Which of 11 crystals of space group P6_3/mmc has a minimum optical phonon frequency of 27.79 cm⁻¹, within 3.00 cm⁻¹? Candidates were calculated one after another with PBEsol in the unnamed plane-wave code. The bulk modulus of each candidate, known from earlier calculations, is listed in the following table.

```
candidate  bulk modulus (GPa)
Nb2AlC                    187
YN                        139
RbGaTe2                    32
SrPdP                      83
TiAg3                     121
Zr2GaC                    138
Cu3Ir                     212
LaCuO2                    110
RbTlTe2                    25
TaB2                      297
Ti2AlB                    117
```

The choice of the next candidate was based on earlier results for crystals of space group P6_3/mmc, in which a higher bulk modulus mostly accompanies a higher minimum optical phonon frequency. For Ti2AlB, the first candidate, the calculated minimum optical phonon frequency is 86.55 cm⁻¹. Next, RbTlTe2 was chosen for its lower bulk modulus of 25 GPa, since the previous value was too high. It yields 21.30 cm⁻¹. From the last two results, a straight line meets the target at a bulk modulus of roughly 34 GPa. Among those left, RbGaTe2 is nearest with 32 GPa, and its result is 25.87 cm⁻¹. Since its value matches the target of 27.79 cm⁻¹ within the tolerance, this crystal is the one that was looked for.